At which pressure does the density of TaNbN2 (Cm) reach 9.97 g/cm³, to within 0.02 g/cm³? Calculations with MACE-MPA-0 in MACE are used to find out. The choice of settings is limited to 0, 3, 6 and 12 GPa, and no further values can be calculated.

We begin at 0 GPa, which gives 9.83 g/cm³. So far the result is too low. Given that pressure raises the density, the setting on the side indicated is 3 GPa, and it yields 9.96 g/cm³. That is close enough to the target to count, and the search ends here.